# Matching a wanted density for Na6CdSn2 (C2/m) by adjusting the biaxial strain in the (100) plane

The task is to find the biaxial strain in the (100) plane that puts the density of Na6CdSn2 (C2/m) at 3.151 g/cm³, with a tolerance of 0.007 g/cm³. We calculate with AM05, using SIESTA 5.4.2. The available settings are -3, -2, -1 and 0 %. There are no runs at any other setting.

We start at 0 %. That gives 3.110 g/cm³. The value so far is too low. Since stretching a crystal usually lowers its density, the next setting to try is -1 %, on the side that this points to. It gives 3.154 g/cm³. That meets the target of 3.151 g/cm³ within the tolerance, which ends the search.